Using LDA in CP2K, I searched for the biaxial strain in the (010) plane at which GaIn3Sb2As2 (Cm) has a density of 5.571 g/cm³, within 0.010 g/cm³. Calculations are possible at -1.2, 0, +1.2 and +2.4 % only, and at no other setting.

My first run was at 0 %, and the result is 5.752 g/cm³.

So far the value is too high. Since stretching a crystal usually lowers its density, I moved to +2.4 %, which gives 5.567 g/cm³.

With this result the search is finished, after two runs in total.